Effect of share of Ge replaced by Al on the density of states near the Fermi level of TiSiGe (Fdd2)

Target: a density of states near the Fermi level of 0.583 states/eV per atom for TiSiGe (Fdd2), within 0.020 states/eV per atom. Setting varied: share of Ge replaced by Al. Method: r2SCAN in VASP 6.6.1. Only the settings 0, 25, 50, 75 and 100 % can be used here, so any value in between has to be judged from these runs.

We start at 50 %. This gives 0.506 states/eV per atom.

The value is below the target. With only one point we cannot tell the direction, so we try 100 %, which gives 0.699 states/eV per atom.

Drawing a straight line through the last two results, the target falls at about 70 %. The nearest setting we can use is 75 %. It gives 0.592 states/eV per atom.

That result is close enough to the target, and the search ends.